The strain along [0001] under uniaxial stress at which the uniaxial stress of Li9Ge4 (P6_3/mmc) reaches -3.002 GPa, within 0.300 GPa, is sought by calculations with PET-MAD-S 1.6 in UPET 0.3.1. Only the settings -2.4, -1.2, +1.2 and +2.4 % are available for runs.

At +2.4 %, a value of 2.327 GPa is obtained in the first run. Because more stretching needs more tensile stress, and the value so far is too high, the search was moved to -1.2 %. A value of -1.427 GPa was found. The last two runs, joined by a straight line, point to about -2.7 %. The nearest setting that can be used is -2.4 %, where -2.993 GPa is found. This lies within the tolerance of the target, and the search is stopped here.